The search covers 9 single layers, with the goal of an electron affinity of 4.3 eV within 0.1 eV. One candidate at a time is calculated with HSE06@PBE, run in GPAW. Before these calculations, all structures were relaxed with PBEsol. The band gap of each candidate is already known from earlier calculations and is listed in the table below.

| candidate | band gap (eV) |
|---|---|
| CaI2 | 5.07 |
| BiSb3Te2Se2S2 | 1.06 |
| GeO | 3.66 |
| ZnI2 | 2.87 |
| AlHO2 | 5.92 |
| InI | 2.54 |
| ZnPbCl6 | 3.02 |
| B3P2N | 1.52 |
| BiBr3 | 3.81 |

In earlier results for single layers, candidates with a larger band gap have mostly had a smaller electron affinity. This is used here to narrow the choice. For BiBr3, the first candidate, the result is 3.9 eV. The value is below the target. The next candidate therefore has a smaller band gap: GeO, at 3.66 eV, gives 2.7 eV. The calculation for GeO did not follow the rule of thumb, as its result lies further from the target. The band gap is thus only a rough guide, and the search proceeds. As the result falls short of the target, we turn to a crystal with a smaller band gap, namely B3P2N (1.52 eV), which yields 3.1 eV. Since the last result is too low, BiSb3Te2Se2S2 is chosen next for its smaller band gap of 1.06 eV. The calculation gives 4.3 eV. This crystal meets the requirement, and the search is complete after four runs.